# Adjusting strain along [0001] under uniaxial stress to reach a set volume per atom for ZnCu6Ge (P-6m2)

For ZnCu6Ge (P-6m2), the strain along [0001] under uniaxial stress giving a volume per atom of 12.054 Å³ within 0.010 Å³ is sought by calculation (PET-OMAD-S, UPET 0.3.1). The calculations can be done at -1, 0, +1 and +2 % and at no other settings.

At 0 % the first run gives 11.978 Å³.

Current value: too low. Since stretching a crystal usually gives it more volume, the next setting is +2 %. Result: 12.074 Å³.

Since the target falls between the results at 0 % and +2 %, the next run is at +1 %. It gives 12.025 Å³.

Between +1 % and +2 % there is no further setting, and the target 12.054 Å³ lies between their results without either being within tolerance. Nearest result: 12.074 Å³, from +2 %. Estimated crossing by straight line: about +1.6 %.